We searched for the strain along [100] under uniaxial stress that brought the minimum direct gap of Si3GeO8 (P-4) to 7.030 eV, within 0.004 eV, using HSE06@PBE calculations performed with GPAW. These calculations were performed on structures previously relaxed with PBEsol. The grid of settings comprised 0, +1, +2 and +3 % only.

The initial setting was 0 %, giving 7.108 eV. Since the result from the extreme setting used first was too high, all remaining candidates lay on one side of it. The run with +2 % followed and yielded 7.057 eV. A straight line through the last two runs reached the target at about +3.1 %. The nearest available setting was +3 %, which gave 7.028 eV. This lay close enough to the target of 7.030 eV, and the search stopped after three runs.

In the order of execution, the runs described in this section were as follows.

| strain (%) | minimum direct gap (eV) |
|---|---|
| 0 | 7.108 |
| 2 | 7.057 |
| 3 | 7.028 |